The question addressed here is the pressure needed for the mean nearest-neighbour distance of Al4Ni5Cu3 (P3m1) to reach 2.3663 Å within 0.0030 Å. It is answered by PBEsol calculations run in SIESTA. Calculations are available only at 0, 5, 10, 15 and 20 GPa.

The initial run is made at 0 GPa and gives 2.4337 Å.

So far the value is too high. It is known that pressure usually brings the atoms closer together. The next run accordingly used 10 GPa and obtained 2.3955 Å.

This moved toward the target without reaching it. Continuing in the same direction to 15 GPa gives 2.3801 Å.

A straight line through the last two runs reaches the target at about 19.5 GPa. The nearest available setting is 20 GPa, which gives 2.3654 Å.

The result is close enough to 2.3663 Å to lie within the tolerance, so the search stops here.